The question is which strain along [010] under uniaxial stress gives NiPdGe2 (Pmc2_1) a volume per atom of 14.41 Å³, within 0.01 Å³. Runs at several settings with PBEsol in Quantum ESPRESSO 7.5 answer it. For reference, the available settings are -2.25, -1.5, -0.75 and 0 %, and no others.

At 0 %, the first calculation yields 14.44 Å³. The value so far is too high. Since stretching a crystal usually gives it more volume, the next run moves to −1.5 %, which gives 14.38 Å³.

From the last two runs, a linear estimate gives roughly −0.75 %. The next run is at −0.75 %, the nearest available setting, with a result of 14.41 Å³. The value is now close enough to 14.41 Å³, and the search ends after three runs.

All runs described so far appear in the following table, in the order they were carried out.

```
strain (%)  volume per atom (Å³)
0                          14.44
−1.5                       14.38
−0.75                      14.41
```